## Finding the strain along [010] under uniaxial stress that gives IrMo (Pmma) the wanted uniaxial stress

The question here is at which strain along [010] under uniaxial stress the uniaxial stress of IrMo (Pmma) reaches -6.048 GPa, within 1.000 GPa. I answer it with calculations using PBEsol in VASP. The setup allows runs at -2, -1, +1 and +2 %, with no settings in between or beyond these.

At -2 % the result is -13.218 GPa.

So far the result is too low. It is known that more stretching needs more tensile stress. That points to -1 % as the next setting, and it gives -6.255 GPa.

The target of -6.048 GPa is now met within the tolerance, so the search ends after two runs.